Which of 10 crystals that contain cobalt has a band gap on the k-point mesh of 3.13 eV, within 0.07 eV? We answer this by calculating one candidate at a time with PBE+U in VASP. A gap below 0.1 eV counts as zero.

Earlier calculations already give the formation energy for every candidate. These values are collected in the following table.

| candidate | formation energy (eV/atom) |
|---|---|
| TiMnCo2O6 (R3) | −2.134 |
| Co2TcO4 (Imma) | −1.536 |
| Rb2Co2Ge2O7 (P-31m) | −1.810 |
| Rb4YCoO5 (Cmcm) | −1.788 |
| CaCo3Pt4O12 (Im-3) | −1.269 |
| Li2Co3SbO8 (R-3m) | −1.764 |
| Cd2Co2OF6 (I4_1/amd) | −2.233 |
| Mg2CdCo2O5 (P1) | −1.949 |
| MnIn2CoO6 (P2_1/c) | −1.767 |
| Cs2RbCoF5 (P4/mbm) | −2.674 |

Previous results for crystals that contain cobalt suggest a rule we can use here: a higher formation energy mostly comes with a smaller band gap on the k-point mesh. We pick candidates accordingly.

The first candidate is TiMnCo2O6. Its band gap on the k-point mesh comes out as 1.27 eV. The value falls short of the target. A candidate with a lower formation energy is Cs2RbCoF5 (−2.674 eV/atom), and its result is 3.17 eV. Hence this crystal is the one we set out to find, and the search ends.